At which pressure does the maximum zone-centre phonon frequency without LO shift of KLiTe2 (P6_3/mmc) come to 208.33 cm⁻¹, to within 0.60 cm⁻¹? Calculations with PET-OMAD-S in UPET are used to answer this. Calculations are available only at the following settings: 0, 0.5, 1, 1.5 and 2 GPa.

The initial setting is 0 GPa, and the corresponding result is 199.79 cm⁻¹. At the extreme setting used first, the value was too low. This leaves only the settings on one side to be tried. The run at 1 GPa gives 205.74 cm⁻¹. A linear estimate based on the last two results places the target near 1.44 GPa. The closest setting that can be used is 1.5 GPa, and it yields 208.44 cm⁻¹. With this result inside the tolerance, the search is complete after three runs.